In this section I look for the pressure that brings the minimum direct gap of GeO2 (rutile) to 1.84 eV, within 0.03 eV, with calculations done in Quantum ESPRESSO at the LDA level. All calculations were done on structures that had previously been relaxed with PBEsol. Only the settings 0, 3, 6, 9 and 12 GPa were available for the runs.

I started with a run at 0 GPa, which gives 1.55 eV. A value below the target was obtained in the first run, which used a setting at one end of the range. The search is therefore continued on the one remaining side, with 6 GPa. The result is 1.85 eV. This is close enough to the target of 1.84 eV, so the search ended after two runs. From interpolation between the runs, the setting that gives exactly 1.84 eV is about 5.80 GPa.